Question: at which share of S replaced by Se does the Debye temperature of GaAg2BS4 (I-4) reach 237.6 K, within 3.0 K? Calculations with PET-OMAD-S in UPET 0.3.1 answer it. We can run at 0, 25, 75 and 100 % only.

A first run at 25 % yields 262.2 K. That is too high, and one run does not show which way to go, so a second run follows at 100 %: 206.2 K. A straight line through the two latest runs hits the target at about 58 %. At 75 %, the nearest available setting, the result is 236.9 K. The result is within tolerance, which ends the search after three runs.

In order of execution, the runs described above were:

```
share replaced (%)  elastic Debye temperature (K)
25                                          262.2
100                                         206.2
75                                          236.9
```